**Screening of crystals that contain aluminium for a set minimum optical phonon frequency**

This search looks among 12 crystals that contain aluminium for a minimum optical phonon frequency of 83.97 cm⁻¹, within 5.00 cm⁻¹, calculating one candidate at a time with PET-OMat-S in UPET.

Values of the bulk modulus from earlier calculations are collected below for all candidates.

```
candidate       structure  bulk modulus (GPa)
AlCu2Ag           Heusler               118.1
YSc4Al2N7              Cm               150.4
AlGa4As5              I-4                60.8
CaEuAl8              Cmmm                56.6
Al5AsP4               R3m                79.0
HfAlCu       half-Heusler               112.2
TaAl3              I4/mmm               130.3
Mn3ZnAl5Cu3          P4mm               127.3
Al5Sb3AsP             R3m                55.8
TiTaAlW              P4mm               166.1
Al3Cu2Ag               C2               100.3
Al3Ga2InP6           P3m1                74.4
```

Among crystals that contain aluminium, a higher bulk modulus has mostly gone with a higher minimum optical phonon frequency in earlier results. The search uses this as a guide.

1. The search begins with YSc4Al2N7, which gives 137.48 cm⁻¹.
2. Since the result is too high, HfAlCu is chosen for its lower bulk modulus (112.2 GPa). It gives 203.66 cm⁻¹.
3. The result for HfAlCu moved away from the target, against the rule of thumb, so bulk modulus is not all that counts. The search goes on. Since the result is too high, CaEuAl8 is chosen for its lower bulk modulus (56.6 GPa). It gives 70.86 cm⁻¹.
4. From a linear estimate through the last two results, the target lies near a bulk modulus of 62.1 GPa. The closest remaining candidate is AlGa4As5, at 60.8 GPa, giving 85.45 cm⁻¹.

That value lies within the tolerance, and the search among crystals ends here after four runs.